Target: a lattice parameter a of 14.13 Å for Ga4Sb3As (Cm), with a tolerance of 0.01 Å. We vary the pressure and calculate each case with MACE-MPA-0 in MACE. Any run has to use one of 0, 0.5, 1, 1.5 and 2 GPa. Settings in between are not available.

At 0 GPa the result is 14.27 Å.

So far the result is too high. The physics helps here: pressure usually shortens the lattice parameters. Following that, we run 1 GPa and obtain 14.18 Å.

From the last two runs, a straight line gives about 1.56 GPa. Closest available is 1.5 GPa, which gives 14.14 Å.

That meets the target: 1.5 GPa, with 14.14 Å, after three runs.